# Picking one of the crystals that contain caesium by its Debye temperature

Which of 11 crystals that contain caesium has a Debye temperature of 125 K, within 4 K? To find out, I calculated the Debye temperature for one candidate at a time. I used PBE in VASP 6.6.1.

For each candidate, the mean nearest-neighbour distance is already known from earlier work. The table shows these values.

```
candidate                   mean nearest-neighbour distance (Å)
CsLi6BiO6 (R-3m)                                          2.093
CsPbCl3 (cubic perovskite)                                3.095
Cs2PbCl6 (Fm-3m)                                          2.853
CsPbF3 (cubic perovskite)                                 2.653
Cs2Ca2BrCl5 (I4/mmm)                                      2.974
CsPbI3 (cubic perovskite)                                 3.469
Cs2Rb2PCl (R-3m)                                          3.475
CsGeI2Cl (Pmmm)                                           3.086
CsRbSnBr6 (F-43m)                                         2.939
CsTlI2 (P4/mmm)                                           3.832
CsPbBr3 (cubic perovskite)                                3.241
```

We use a trend to guide the search. For crystals that contain caesium, earlier results link a larger mean nearest-neighbour distance to a lower Debye temperature in most cases. The first crystal to be calculated is CsTlI2. It gives 86 K. The value lies below the target. A crystal with a smaller mean nearest-neighbour distance is therefore next. This is Cs2Rb2PCl, at 3.475 Å. The result is 111 K. From the last two results, a straight line points to a mean nearest-neighbour distance near 3.275 Å. Among those left, CsPbBr3 has the closest value, 3.241 Å. The calculation gives 127 K. The target of 125 K is met within the tolerance. The search over crystals took three runs.